# Searching crystals that contain osmium for a chosen longitudinal speed of sound

Which of 16 crystals that contain osmium had a longitudinal speed of sound of 5.99 km/s, within 0.10 km/s? The longitudinal speed of sound was calculated for one candidate at a time with PBEsol in VASP. The table gives the mean atomic mass of each candidate, known in advance.

```
candidate,mean atomic mass (u)
VOsSb (half-Heusler),121
SrCaOsH6 (F-43m),36
LuYCuOs (F-43m),129
RuOs3Si4 (Im-3m),98
NiPt2Os (P4/mmm),160
OsP4 (P2_1/c),63
OsAs2 (Pnnm),113
Al4RuOs3 (Im-3m),97
OsSe2 (Pnnm),116
LaOs2Si2 (I4/mmm),115
MnCoOsSi (F-43m),83
ZrTi2Os3 (P-3m1),126
LuOs2Si2 (I4/mmm),122
RuOsP4 (P2_1/c),69
HfOs (CsCl type),184
OsS2 (Pnnm),85
```

Earlier results for crystals that contain osmium showed that those with a higher mean atomic mass mostly had a lower longitudinal speed of sound, and this guided the choice.

LuOs2Si2 was calculated first. Its longitudinal speed of sound came to 4.92 km/s.

The result fell short, so a crystal with a lower mean atomic mass came next. MnCoOsSi, at 83 u, gave 6.01 km/s.

With that result, the search had found its crystal after two runs.